The pressure is varied until the volume per atom of Zr3Hf2O10 (R-3m) comes to 10.627 Å³, within 0.020 Å³. The runs use PBE in VASP 6.6.1. Runs can only be done at 0, 2.5, 5, 7.5 and 10 GPa.

A first run at 0 GPa gives 11.054 Å³.

The current result is too high, and pressure lowers the volume per atom. The search therefore continues with 5 GPa, which gives 10.837 Å³.

A linear estimate from the last two runs points to about 9.8 GPa. The closest setting on offer is 10 GPa. It gives 10.640 Å³.

This is within the tolerance. The search is complete.